## Matching a target volume per atom within a set of crystals that contain sodium

Which of 12 crystals that contain sodium has a volume per atom of 11.638 Å³, to within 0.700 Å³? To answer this, the volume per atom is calculated candidate by candidate with PET-MAD-S 1.6, using UPET 0.3.1. The candidates are listed below together with their mean atomic mass, which is known beforehand.

| candidate | structure | mean atomic mass (u) |
|---|---|---|
| NaTaO3 | Pnma | 50.39 |
| Na5InS4 | P2_1/m | 35.80 |
| Na2In2GeS6 | Cc | 49.15 |
| Na3AsP2H18 | P-3m1 | 9.33 |
| Na2MgCl4 | Pbam | 30.30 |
| Na6CdSn2 | C2/m | 54.20 |
| NaLuS2 | R-3m | 65.52 |
| Na2YAuCl6 | Fm-3m | 54.46 |
| Na2Li2TeSe3 | P3m1 | 53.05 |
| KNaHgTe2 | P-4m2 | 103.58 |
| Na3LiF4 | Pm-3m | 18.99 |
| NaCuSe | P4/nmm | 55.17 |

Among crystals that contain sodium, a higher mean atomic mass has in earlier results mostly gone together with a larger volume per atom. The search uses this to decide which candidate to try. The calculation for Na2YAuCl6, the first candidate, yields 29.781 Å³. Because the last result is too high, we move to Na3AsP2H18, whose mean atomic mass of 9.33 u is lower. The calculation yields 9.138 Å³. From the last two results on a straight line, the target lies at about 14.80 u in mean atomic mass. The run on Na3LiF4 (18.99 u) gives 11.364 Å³. Since the value falls inside the tolerance, the search ends here with this crystal as the one sought.